### Screening crystals of three elements for a target effective hole mass

Which of these 9 crystals of three elements comes to an effective hole mass of 0.12 mₑ within 0.03 mₑ? Candidates are taken one at a time, with PBE+D3(BJ) calculations in ABINIT 10.8.3. Values of minimum direct gap already calculated for the candidates:

```json
[
  {"candidate": "SiPbN2", "structure": "P3m1", "minimum direct gap (eV)": 1.23},
  {"candidate": "B2PN", "structure": "P-6m2", "minimum direct gap (eV)": 0.52},
  {"candidate": "Ga2TeSe", "structure": "P3m1", "minimum direct gap (eV)": 0.32},
  {"candidate": "CdPbI4", "structure": "P3m1", "minimum direct gap (eV)": 2.23},
  {"candidate": "Al3Ga5Se8", "structure": "P3m1", "minimum direct gap (eV)": 1.22},
  {"candidate": "In2SeS", "structure": "P-3m1", "minimum direct gap (eV)": 0.56},
  {"candidate": "Al3Ga5S8", "structure": "P3m1", "minimum direct gap (eV)": 1.97},
  {"candidate": "Mg2PI", "structure": "P3m1", "minimum direct gap (eV)": 1.24},
  {"candidate": "AlInS3", "structure": "Cm", "minimum direct gap (eV)": 1.93}
]
```

Previous results suggest that, for crystals of three elements, the effective hole mass is mostly larger where the minimum direct gap is larger. Candidates are picked with this in mind.

The first candidate is AlInS3, and its effective hole mass comes out as 0.78 mₑ. Since that is too high, B2PN is run next for its smaller minimum direct gap (0.52 eV). It gives 0.11 mₑ. That is the one. Two runs in all.